Calculations with LDA in VASP 6.6.1 are used to determine the strain along [110] under uniaxial stress at which the volume per atom of RuO2 (rutile) equals 10.23 Å³, within a tolerance of 0.01 Å³. Runs are available at 0, +0.75, +1.5 and +2.25 % and at no other settings.

The run at 0 % serves as a starting point and gives 10.08 Å³. It is known that stretching a crystal usually gives it more volume. With the present value too low, the search therefore continues with +0.75 %, and the result is 10.13 Å³. A straight line through the last two runs reaches the target at about +2.25 %. The nearest available setting is +2.25 %, which gives 10.23 Å³. This result lies within the tolerance of the target, and the search ends here.

All of the runs discussed so far are collected in the following table, in the order of execution.

| strain (%) | volume per atom (Å³) |
|---|---|
| 0 | 10.08 |
| 0.75 | 10.13 |
| 2.25 | 10.23 |